# A crystal with a set volume per atom among crystals that contain oxygen

Which of 11 crystals that contain oxygen has a volume per atom of 9.7 Å³, within 0.2 Å³? The volume per atom is calculated for one candidate at a time, with rigid-ion Morse in LAMMPS.

Already available for all candidates: the mean atomic mass.

| candidate | mean atomic mass (u) |
|---|---|
| GeO2 (C2/m) | 34.9 |
| Mg4MnO5 (I4/mmm) | 23.2 |
| SrCaSn2O6 (Fm-3m) | 46.1 |
| Zr2Sn3O10 (Cmmm) | 46.6 |
| Ca2Zn3O5 (R3m) | 35.6 |
| BaSrTiSnO6 (P4mm) | 48.8 |
| MgZn3Si4O12 (C2) | 26.2 |
| MgZnGeO4 (Cm) | 32.3 |
| Ca6Ti2CoNiO12 (R32) | 29.4 |
| SiGeSn2O8 (Immm) | 38.8 |
| Ba3Zr2SnO9 (P4/mmm) | 57.1 |

Earlier results for crystals that contain oxygen show a trend. Those with a higher mean atomic mass mostly have a larger volume per atom. This guides the choice of the next candidate.

First: Zr2Sn3O10. Result: 12.3 Å³.

Too high. So the next pick has a lower mean atomic mass. MgZnGeO4, with 32.3 u, gives 12.0 Å³.

The result is above the target. Mg4MnO5 has a lower mean atomic mass (23.2 u) and is tried next. It gives 9.8 Å³.

This is the crystal that was looked for. The search ends here.